The goal is the pressure that brings the Fermi velocity of AlTlAs2 (P4/mmm) to 8.859 ×10⁵ m/s, with a tolerance of 0.070 ×10⁵ m/s. The runs use r2SCAN in VASP 6.6.1. The available runs cover 0, 1.5, 3 and 4.5 GPa and no other settings.

A first run at 0 GPa returns 8.351 ×10⁵ m/s. The opening run at the extreme setting falls short of the target. This leaves settings on one side only, and 3 GPa comes next, with a result of 9.024 ×10⁵ m/s. Since the runs at 0 GPa and 3 GPa bracket the target, we try 1.5 GPa in between and obtain 8.651 ×10⁵ m/s. Between 1.5 GPa and 3 GPa there is no further setting, and the target of 8.859 ×10⁵ m/s sits between their results. Neither is within the tolerance. The search reports 3 GPa as the closest, at 9.024 ×10⁵ m/s, and estimates by a straight line that the target lies near 2.3 GPa.